**Finding the biaxial strain in the (001) plane that gives Ba2ZrSnO6 (P4/mmm) a chosen in-plane stress**

For Ba2ZrSnO6 (P4/mmm) I look for the biaxial strain in the (001) plane at which the in-plane stress comes to −3.7 GPa, within 0.8 GPa, using PBEsol calculations in VASP. Keep in mind that the only settings I am able to compute are -2.4, -1.2, +1.2 and +2.4 %.

Starting at +2.4 %, I find 7.1 GPa.

The current result is too high. I use the fact that more stretching needs more tensile stress, so +1.2 % is the natural next step. It gives 3.8 GPa.

If the value changed linearly, the target would be reached at about −1.5 %. The closest available setting is −1.2 %. It gives −4.3 GPa.

This is close enough to the target of −3.7 GPa, and the search ends after three runs.